The aim is to find, among 14 crystals that contain indium, one with a formation energy of −0.77 eV/atom (tolerance 0.08 eV/atom). Each candidate is calculated in turn with PBE in CP2K. The volume per atom of each candidate is known from earlier calculations and listed below.

```
candidate   structure  volume per atom (Å³)
ScInO3       P6_3/mmc                13.273
YScIn2N4         Pmm2                13.191
AlGaIn2Se6         R3                24.396
LaInRh2Pb        I4mm                23.695
Ga3In2As4P        R3m                25.712
Ti3InN4         Pm-3m                10.582
Al2In5Sb7         R3m                34.941
AlIn3P2N2        P3m1                19.675
AlInO3             R3                11.696
Al2In2As3P       Pmm2                25.764
KSrIn3P4        P-43m                30.874
ScGaIn2O6          R3                12.215
In2Ni          I4/mcm                19.311
In3AsP2          Imm2                27.687
```

Among crystals that contain indium, a larger volume per atom has mostly gone with a higher formation energy in earlier results. The choice follows this.

The search begins with LaInRh2Pb, at −0.36 eV/atom. Too high. Next is AlIn3P2N2, with the smaller volume per atom of 19.675 Å³, giving −0.01 eV/atom. AlIn3P2N2 took the value further from the target despite its volume per atom, so the rule of thumb has limits here. We continue. Since the value is too high, we pick ScGaIn2O6 with its smaller volume per atom (12.215 Å³) and obtain −2.03 eV/atom. The last two results, joined by a straight line, suggest a volume per atom of roughly 16.868 Å³. The remaining candidate nearest to it, In2Ni at 19.311 Å³, yields −0.10 eV/atom. Above the target, hence YScIn2N4 next, whose volume per atom of 13.191 Å³ is smaller. Result: −0.76 eV/atom. That matches −0.77 eV/atom within tolerance, and this crystal is the one looked for, found after five runs.